Problem: at which biaxial strain in the (110) plane does the volume per atom of ZrSiS (P4/nmm) reach 17.089 Å³, to within 0.030 Å³? This is answered by calculations with r2SCAN in VASP. Calculations can only be run at the following settings: -0.8, 0, +0.8 and +1.6 %.

At +0.8 % the result is 17.314 Å³.

The current result is too high. Given that stretching a crystal usually gives it more volume, 0 % is the sensible next choice, and it yields 17.097 Å³. This falls within the tolerance, which ends the search.